This section determines the biaxial strain in the (100) plane for which SiGe (Amm2) attains a minimum optical phonon frequency of 63 cm⁻¹, to within 1 cm⁻¹, using GFN1-xTB calculations in tblite. It should be kept in mind that the runs are restricted to the settings -1.2, 0, +1.2 and +2.4 %.

The search begins at 0 %, where the result is 59 cm⁻¹. With the value below the target and only one run available, it is not clear in which direction to proceed, so the setting is tried at −1.2 % as well. This gives 54 cm⁻¹. By a linear estimate from the two most recent runs, the target lies at about +1.0 %. The calculation at the nearest available setting, +1.2 %, gives 62 cm⁻¹. With this result the target of 63 cm⁻¹ is met within the tolerance, and the search ends.